## Fermi velocity of NiSi2 (fluorite) as a function of strain along [110] under uniaxial stress

Calculations with PBEsol in GPAW were used to determine the strain along [110] under uniaxial stress at which the Fermi velocity of NiSi2 (fluorite) reaches 6.381 ×10⁵ m/s, within 0.010 ×10⁵ m/s. No settings other than -2.25, -1.5, -0.75 and 0 % were considered in the calculations.

First, a run at 0 % is performed, giving 6.615 ×10⁵ m/s.
The extreme setting used first gave too high a value. Consequently, only the settings on one side were left to be tried, and the run with -0.75 % followed, yielding 6.550 ×10⁵ m/s.
A linear estimate through the last two results gives about -2.70 %. The closest available setting, -2.25 %, is used next and yields 6.386 ×10⁵ m/s.
The deviation from the target is within the tolerance. The search was therefore closed.